At which biaxial strain in the (0001) plane does the band gap of WMoTe4 (P-6m2) come to 0.696 eV, within 0.009 eV? Calculations with LDA, performed in GPAW 26.7.0 with local orbitals, are used to answer this. Structural relaxation was carried out in advance with rev-vdW-DF2, not with the method used for the values reported here. Calculations are available only at the following settings: -2.4, -1.6, -0.8 and 0 %.

An initial run is made at 0 % and gives 0.725 eV.

The opening run was placed at the end of the range and returned a value above the target. This leaves candidate settings on one side only. The run at -0.8 % follows and yields 0.680 eV.

The search ends without a setting that satisfies the tolerance. Between the adjacent settings -0.8 % and 0 % the result crosses 0.696 eV, but neither value is close enough. Of the two, -0.8 % comes closest with 0.680 eV. Interpolating linearly, the target would be reached at about -0.52 %.